Selecting from crystals of two elements by maximum zone-centre phonon frequency without LO shift

The target is a maximum zone-centre phonon frequency without LO shift of 834.6 cm⁻¹, with a tolerance of 30.0 cm⁻¹, among 12 crystals of two elements. Each candidate is calculated in turn with PET-MAD-S 1.6 in UPET.

Below, each candidate is shown with its mean atomic mass, which is available in advance.

<table>
<tr><th>candidate</th><th>mean atomic mass (u)</th></tr>
<tr><td>WS3 (P6/mmm)</td><td>70.0</td></tr>
<tr><td>MgZn (CsCl type)</td><td>44.8</td></tr>
<tr><td>GeO2 (rutile)</td><td>34.9</td></tr>
<tr><td>SiC (Pmm2)</td><td>20.0</td></tr>
<tr><td>Si5C3 (P-43m)</td><td>22.1</td></tr>
<tr><td>KCl (rock salt)</td><td>37.3</td></tr>
<tr><td>AlMo3 (Immm)</td><td>78.7</td></tr>
<tr><td>GaBi (zinc blende)</td><td>139.4</td></tr>
<tr><td>Au3Se2 (P-42_1m)</td><td>149.8</td></tr>
<tr><td>Ag3Sb (Pmm2)</td><td>111.3</td></tr>
<tr><td>Ge7C (P-43m)</td><td>65.1</td></tr>
<tr><td>SiPb3 (P3m1)</td><td>162.4</td></tr>
</table>

Among crystals of two elements, a higher mean atomic mass has mostly gone with a lower maximum zone-centre phonon frequency without LO shift in earlier results, and the search uses this as a guide. Starting with WS3, the calculation gives 452.7 cm⁻¹. The result falls short of the target. Moving to a lower mean atomic mass, the next candidate is SiC (20.0 u), which gives 947.1 cm⁻¹. A straight line through the last two results puts the target at a mean atomic mass of about 31.4 u. Of the remaining candidates, GeO2 comes nearest (34.9 u), and it gives 841.7 cm⁻¹. That makes it the crystal sought, and the search stops after three runs.